Aim of these runs: find the biaxial strain in the (001) plane at which the density of HfMoO5 (Pm) comes to 5.74 g/cm³ within 0.03 g/cm³. Method: PBE, program: the unnamed code. My calculations are restricted to -3, -1.5, 0, +1.5 and +3 %, so the answer has to come from those runs.

Run 1, at 0 %, gives 6.02 g/cm³.

The value so far is too high. Since stretching a crystal usually lowers its density, I moved to +1.5 %, which gives 5.88 g/cm³.

Taking the last two points as a straight line puts the target at roughly +3.0 %, so I go to +3 %, the nearest setting. It gives 5.74 g/cm³.

The result matches the target of 5.74 g/cm³ closely enough, so I end the search.